The pressure at which AlGaPN (R3m) reaches a target maximum zone-centre phonon frequency without LO shift

We ask at which pressure the maximum zone-centre phonon frequency without LO shift of AlGaPN (R3m) reaches 664 cm⁻¹, within 3 cm⁻¹. We answer this with PBE calculations in VASP. Calculations are available only at 0, 2.5, 5 and 10 GPa.

We begin with 5 GPa, which gives 679 cm⁻¹. The first value is too high. To learn which way to move, we run at 10 GPa. This gives 704 cm⁻¹. We draw a straight line through the last two results. It reaches the target at about 2.0 GPa. At 2.5 GPa, the nearest option, we obtain 666 cm⁻¹. It matches 664 cm⁻¹ within the tolerance. The search ends after three runs.